Matching a target band gap within a set of crystals that contain sulfur

Using GLLB-SC in GPAW, we work through 11 crystals that contain sulfur, one at a time, in search of a band gap of 6.4 eV within 0.2 eV. We use crystal structures that were relaxed beforehand with r2SCAN.

The table below lists the known mean atomic mass of every candidate.

```
candidate	structure	mean atomic mass (u)
Mg2SeS	I-42d	39.91
ZnCd5S6	P3m1	68.32
ZrSO	P4/nmm	46.43
SrC2S2N2	C2/c	29.11
Zn3CdTeSe2S	Pmm2	78.27
ZnS	wurtzite	48.72
MgCd2SeS2	Imm2	65.37
CdPbSeS	P6_3mc	107.66
Sn2Pb4Te4SeS	Cm	140.64
HfSnSO2	P4/mmm	72.25
GaCuS2	I-42d	49.35
```

Earlier results for crystals that contain sulfur show that those with a higher mean atomic mass mostly have a smaller band gap. This guides the choice of candidates.

1. The search starts at ZrSO, whose band gap is 1.8 eV.
2. This is too low, so we turn to a crystal with a lower mean atomic mass: SrC2S2N2, with 29.11 u, which gives 6.3 eV.

The value lies within the tolerance, so this is the crystal in question and no further candidates need checking.